# Finding a suitable Young's modulus among crystals of space group Pm that contain nitrogen

Using PET-OMAD-S in UPET 0.3.1, we calculate the Young's modulus of 13 crystals of space group Pm that contain nitrogen one at a time until one reaches 149 GPa, within 9 GPa.

Earlier calculations give the formation energy of each candidate, as listed in the following table.

\begin{tabular}{lr}
\hline
candidate & formation energy (eV/atom) \\
\hline
AlIn3N4 & -0.339 \\
ZnIn2SnN4 & -0.012 \\
ZnGa2SnN4 & -0.301 \\
Ga7BN8 & -0.620 \\
TiTaNbCN2 & -1.032 \\
ZnAl2SnN4 & -0.718 \\
Si3Ge2SnN8 & -0.566 \\
HfSiGeN4 & -0.937 \\
ZrHf3CN3 & -1.650 \\
Al3Ga3In2N8 & -0.733 \\
Sc2ZnSnN4 & -0.898 \\
Al2Ga2P3N & -0.411 \\
Al2In3AsPN3 & -0.217 \\
\hline
\end{tabular}

Earlier results for crystals of space group Pm that contain nitrogen show that those with a higher formation energy mostly have a lower Young's modulus. This trend guides the choice among the candidates.

The first candidate is ZnGa2SnN4, and its Young's modulus comes out as 204 GPa. Being above the target, this result leads us to ZnIn2SnN4, which has a higher formation energy of -0.012 eV/atom. The calculation returns 145 GPa. The search thus ends with this crystal, which matches the target of 149 GPa within the tolerance. In total it took two runs.